## Choice of pressure for a target lattice parameter a in K3Sb (Fm-3m)

The pressure at which the lattice parameter a of K3Sb (Fm-3m) equals 8.2863 Å, to within 0.0100 Å, is found by calculations in GPAW with PBEsol. Only the following settings are available for calculation: 0, 0.5, 1 and 1.5 GPa.

A first calculation at 0 GPa returns 8.3703 Å. The last result is too high, and pressure usually shortens the lattice parameters. Accordingly, 1 GPa is tried next. It yields 8.2052 Å.

A line through the last two points meets the target at about 0.51 GPa. The run at 0.5 GPa, the nearest setting, yields 8.2820 Å. The tolerance is met, so no further run is needed.